Finding the biaxial strain in the (001) plane that gives CsPbF3 (cubic perovskite) a chosen density

We want the density of CsPbF3 (cubic perovskite) to come to 6.06 g/cm³, within 0.02 g/cm³, and ask which biaxial strain in the (001) plane achieves this. The answer comes from LDA calculations in SIESTA. The choice is restricted to -1.5, -0.75, 0, +0.75 and +1.5 %, since these are the only settings at which a run can be made.

We begin at 0 % and obtain 6.21 g/cm³. So far the value is too high. Physics gives a clear hint here: stretching a crystal usually lowers its density. Following that hint, we move to +1.5 % and obtain 6.06 g/cm³. This result lies within the tolerance, which completes the search.